Locating a chosen Young's modulus among crystals that contain aluminium

We screen 14 crystals that contain aluminium for a Young's modulus of 93 GPa, with a tolerance of 10 GPa. Each calculation uses PET-OMAD-S in UPET 0.3.1 and treats a single candidate.

The following table lists the formation energy of every candidate from earlier calculations.

| candidate | structure | formation energy (eV/atom) |
|---|---|---|
| Al3In2P5 | R3m | -0.40 |
| Al2In | I4/mmm | 0.13 |
| Al2InBiP2 | Cm | -0.21 |
| Al2In6Sb7As | Cm | -0.10 |
| Al2Ga2Sb3P | P3m1 | -0.17 |
| AlGaIn6Sb4As4 | Pm | -0.14 |
| Al2Ru | Fddd | -0.69 |
| Al2SbAs | Pmc2_1 | -0.26 |
| AlGa6As5N2 | Cm | -0.26 |
| Al3Ga3SbN5 | Cm | -0.56 |
| ScAlGaN3 | I4mm | -1.14 |
| YSc2AlN4 | C2/m | -1.71 |
| AlCu2Ag2 | I4mm | -0.05 |
| AlGaPN | Cm | -0.56 |

Earlier results for crystals that contain aluminium show that a higher formation energy mostly goes with a lower Young's modulus. This trend guides the choice of candidates.

1. The search begins with Al2Ru. Its Young's modulus is 242 GPa.
2. The value lies above the target, so we move to a higher formation energy. Al2In has 0.13 eV/atom and gives 31 GPa.
3. A linear estimate from the last two results suggests a formation energy near -0.11 eV/atom. The closest remaining candidate is Al2In6Sb7As, with -0.10 eV/atom. Its result is 55 GPa.
4. We draw a straight line through the last two results. It places the target near a formation energy of -0.46 eV/atom. The nearest remaining candidate, Al3In2P5 at -0.40 eV/atom, gives 94 GPa.

The search is complete after four runs, as this crystal meets the target within the tolerance.